The task: find the biaxial strain in the (001) plane at which AlTlH4 (I4/mcm) has a density of 5.18 g/cm³, within 0.01 g/cm³. We use PBE in VASP 6.6.1 for each run. Only a fixed set of settings can be run: 0, +1.5, +3 and +4.5 %.

The first run, at +1.5 %, gives 5.27 g/cm³.

The last value was too high. Since stretching a crystal usually lowers its density, the right move is toward +3 %. The result there is 5.18 g/cm³. This is close enough to the target of 5.18 g/cm³, and we stop after two runs.